### Which of the crystals that contain molybdenum came closest to the wanted mean nearest-neighbour distance

Which of 9 crystals that contain molybdenum had a mean nearest-neighbour distance of 2.58 Å, within 0.02 Å? To find out, we calculated the mean nearest-neighbour distance of one candidate at a time, using PBE in VASP.

For every candidate, the mean atomic mass was known in advance. It is given in the table below.

\begin{tabular}{lrr}
\hline
candidate & structure & mean atomic mass (u) \\
\hline
Sr3HfMoO7 & I4mm & 54.11 \\
W3Mo2Si10 & Fmmm & 68.28 \\
Zr2HfMoS8 & C2/m & 59.45 \\
Ti2MoN3 & Immm & 38.95 \\
NbNiWMo & F-43m & 107.85 \\
WMoSb2 & P-3m1 & 130.83 \\
TiAlMo6 & Pm-3 & 81.32 \\
CrMo3N4 & P2/m & 49.48 \\
ReW2MoO12 & P4mm & 52.61 \\
\hline
\end{tabular}

We used a trend seen in earlier results for crystals that contain molybdenum: those with a higher mean atomic mass mostly had a larger mean nearest-neighbour distance. This guided which candidate we picked. We began with Sr3HfMoO7 and obtained a mean nearest-neighbour distance of 2.17 Å. The last value was too low, so we looked for a higher mean atomic mass. With 81.32 u, TiAlMo6 fit, and it gave 2.57 Å. This was the crystal we had been looking for, so the search stopped here.